The aim is to identify the share of Te replaced by S for which HgTe (zinc blende) exhibits a volume per atom of 29.163 Å³ within 0.400 Å³. The calculations employ Stillinger-Weber as implemented in LAMMPS. Calculations could be carried out only at 0, 25, 50, 75 and 100 %.

We begin at 75 %, which gives 27.052 Å³. The value lies below the target. To establish the direction of change, a second run at 50 % is made, giving 29.086 Å³. The target is thus met at 50 %, where the value is 29.086 Å³. In total, two runs were needed.